Searching crystals of space group P2/m for a wanted volume per atom

We have 12 crystals of space group P2/m to choose from. We want one with a volume per atom of 14.6 Å³, give or take 0.6 Å³. Each candidate is calculated in turn with LDA in VASP.

Here is the mean atomic mass of each candidate. These values are already known.

```
candidate   mean atomic mass (u)
LiGaSeS                     46.9
YScGa2N4                    41.2
YSc2AlN4                    32.7
CoPdRu2Si8                  49.3
HfSnSe4                    102.2
CuSbCl4                     54.5
CuSbBr4                     84.2
TiTaAl4                     56.1
HfNb2VN4                    58.9
CoOsSb4                    122.7
GePb3                      173.6
CuSbI4                     115.5
```

We can lean on earlier results for crystals of space group P2/m. In those, crystals with a higher mean atomic mass mostly had a larger volume per atom. The choice follows this trend.

First candidate: TiTaAl4. Its volume per atom is 15.3 Å³. That is too high. So next we pick a crystal with a lower mean atomic mass: CuSbCl4, at 54.5 u. It gives 22.3 Å³. The rule of thumb fails for CuSbCl4. Its result is further from the target. Other things matter besides the mean atomic mass. We go on. We are above the target. So we look for a lower mean atomic mass. YSc2AlN4, at 32.7 u, gives 11.2 Å³. The linear estimate from the last two results is a mean atomic mass of about 39.4 u. YScGa2N4, at 41.2 u, is the nearest one left. Its result is 10.8 Å³. The result for YScGa2N4 moved away from the target. That goes against the rule of thumb. So the mean atomic mass is not all that counts. The search goes on. We are below the target. So we look for a higher mean atomic mass. CoPdRu2Si8, at 49.3 u, gives 14.3 Å³. This is the crystal we were looking for.